Films that contain indium screened for a target surface energy

We search 14 films that contain indium for one whose surface energy equals 0.74 J/m² within 0.06 J/m². Each candidate requires a calculation with PET-OMat-S+D3(BJ), carried out in UPET.

The following table gives the mean nearest-neighbour distance of the candidates, as obtained in earlier calculations.

| candidate | crystal structure | film | mean nearest-neighbour distance (Å) |
|---|---|---|---|
| Sc3In2N5(100) | C2/m | 4.7 Å | 2.07 |
| ScAlIn2N4(010) | Cm | 5.2 Å | 1.96 |
| In4SbAs3(11-20) | P3m1 | 8.9 Å | 2.66 |
| Ga2In3Sb2As3(11-20) | R3m | 8.8 Å | 2.59 |
| AlIn4Sb3As2(11-20) | R3m | 9.0 Å | 2.68 |
| Hf2InPt2Sb(110) | I-42d | 8.9 Å | 2.69 |
| Al2InN3(11-20) | P3m1 | 9.8 Å | 1.90 |
| LiInTe2(11-20) | P3m1 | 4.6 Å | 2.71 |
| GaInP2(100) | Pmn2_1 | 4.0 Å | 2.37 |
| InBSbP(11-20) | P3m1 | 7.8 Å | 2.16 |
| GaInSb2(11-20) | R3m | 8.9 Å | 2.71 |
| AlGaInSb3(010) | Imm2 | 6.7 Å | 2.71 |
| GaInN2(11-20) | P3m1 | 6.7 Å | 1.96 |
| In3BiS6(010) | P2_1/m | 7.7 Å | 2.50 |

Among films that contain indium, a larger mean nearest-neighbour distance has mostly been found together with a lower surface energy in earlier results. The search makes use of this.

The search opens with In3BiS6(010). Its surface energy is 0.57 J/m². The value is below the target, which points to a smaller mean nearest-neighbour distance. Accordingly, GaInP2(100) (mean nearest-neighbour distance 2.37 Å) is calculated and gives 0.74 J/m². The result falls within the tolerance, and the search among the crystals stops here after two runs.